### Crystals that contain nickel: identification of a crystal with a target density of states near the Fermi level

Which of 11 crystals that contain nickel has a density of states near the Fermi level of 0.48 states/eV per atom within 0.05 states/eV per atom? Candidates are calculated one after the other with PW91 in GPAW.

The mean atomic mass of each candidate is already known and is listed below.

```
candidate    structure  mean atomic mass (u)
LuNi2B2C        I4/mmm                    54
AlNi2W         Heusler                    82
Ni3Pt       Cu3Au type                    93
NiPtRuSi6         P3m1                    58
NiSb         rock salt                    90
FeNiAuPt          Pmmm                   127
NiSb       zinc blende                    90
AlNiPt            I4mm                    94
NiPdPtRu          Pmmm                   115
FeNi3       Cu3Au type                    58
MnNi2Ge        Heusler                    61
```

For crystals that contain nickel, earlier results indicate that a higher mean atomic mass mostly goes with a higher density of states near the Fermi level. The next candidate is chosen on this basis. FeNi3 is calculated first and gives 0.76 states/eV per atom. Above target. Next is LuNi2B2C, with a lower mean atomic mass (54 u). Result: 0.50 states/eV per atom. The crystal therefore matches the target, and no further candidates are needed.